**Share of Ni replaced by Ru as a control on the volume per atom of Ni4SiGe (Pmn2_1)**

At which share of Ni replaced by Ru would the volume per atom of Ni4SiGe (Pmn2_1) come to 12.35 Å³, within 0.10 Å³? We answered this with MACE-MPA-0 runs in MACE. Runs were possible only at 0, 25, 62.5, 75 and 100 %.

The first run, at 100 %, gave 13.61 Å³. With the first run at one end of the range and its value too high, the remaining settings all lay on one side. We ran 62.5 % next and obtained 12.75 Å³. Moving further in the same direction, we ran at 0 % and obtained 11.44 Å³. The target lay between the results at 0 % and 62.5 %, so the next run was at 25 %, between them. It gave 12.03 Å³. No setting met the tolerance. The target of 12.35 Å³ lay between the results for 25 % and 62.5 %, which are neighbouring settings, but neither was close enough. The closest was 25 %, at 12.03 Å³, and a straight line between the two results reached the target at about 42 %.